### Shear modulus across crystals of space group Fm-3m: finding a crystal with a set value

Among 10 crystals of space group Fm-3m, we search for one with a shear modulus of 109.0 GPa within 4.0 GPa, calculating each candidate separately with PBE in CP2K 2026.2. Earlier calculations give the following values of mean nearest-neighbour distance for the candidates.

```
candidate	mean nearest-neighbour distance (Å)
Sr6BiPN2	2.81
Rb2SnBr6	2.95
Rb2WCl6	2.66
Sr2ZrTiO6	2.17
Sr6BiSbN2	2.84
K2NbBiO6	2.20
SrCaTi2O6	2.12
K2ReI6	3.05
Cs2WCl6	2.69
Sr6BiAsN2	2.82
```

Since earlier results for crystals of space group Fm-3m show that a larger mean nearest-neighbour distance mostly comes with a lower shear modulus, the mean nearest-neighbour distance serves as a guide. For Sr2ZrTiO6, the first candidate, the result is 95.7 GPa. Too low, then. Next is SrCaTi2O6, whose mean nearest-neighbour distance of 2.12 Å is smaller, and it yields 107.9 GPa. Here we have found the crystal in question, and no further run is needed.